## Finding the biaxial strain in the (0001) plane that gives WTeS (R3m) a chosen phonon-limited electron mobility at 300 K

The task is to find the biaxial strain in the (0001) plane at which the phonon-limited electron mobility at 300 K of WTeS (R3m) reaches 355.0 cm²/(V s), within 2.0 cm²/(V s). We answer this with r2SCAN+D3(BJ) calculations in VASP. The mobility also draws on other calculations: HSE06 bands from VASP, and GGA electron–phonon couplings from Quantum ESPRESSO. Runs are limited to -1.5, -1, -0.5 and 0 %, and no other setting can be chosen.

We start at 0 % and obtain 327.6 cm²/(V s). The first run used the setting at one end of the available range, and its result was too low. That leaves only the settings on one side, so the workflow moves on to -0.5 %, which gives 339.8 cm²/(V s). The linear estimate from the last two runs is about -1.12 %, so the next run is at -1 %, the nearest available setting. It gives 355.9 cm²/(V s). That is close enough to 355.0 cm²/(V s) to fall within the tolerance, and the search stops after three runs.